# Finding a wanted formation energy among crystals that contain vanadium

The search covers 10 crystals that contain vanadium for a formation energy of -0.7957 eV/atom, within 0.0900 eV/atom. Each candidate is run separately with PBEsol in GPAW 26.7.0. Known mean atomic mass of the candidates:

| candidate | mean atomic mass (u) |
|---|---|
| V4N (Pm-3m) | 43.55 |
| NbVO4 (P-42_1m) | 34.64 |
| Mg2VFeO6 (P4/mmm) | 25.14 |
| ZrVF6 (Fm-3m) | 32.02 |
| TiTa2VSe8 (C2/m) | 91.04 |
| YVO3 (cubic perovskite) | 37.57 |
| V2Pb3O8 (C2) | 65.50 |
| TaVN2 (P-6) | 64.98 |
| VMn2 (CdI2 type) | 53.61 |
| Ta2Nb2VN5 (P-6m2) | 66.87 |

The choice is guided by earlier results for crystals that contain vanadium: a higher mean atomic mass has mostly come with a higher formation energy. First candidate: ZrVF6, with a formation energy of -3.2679 eV/atom. To go up, the next choice is TiTa2VSe8, whose mean atomic mass of 91.04 u is higher. It gives -0.7362 eV/atom. This is the crystal that was wanted, and the search ends.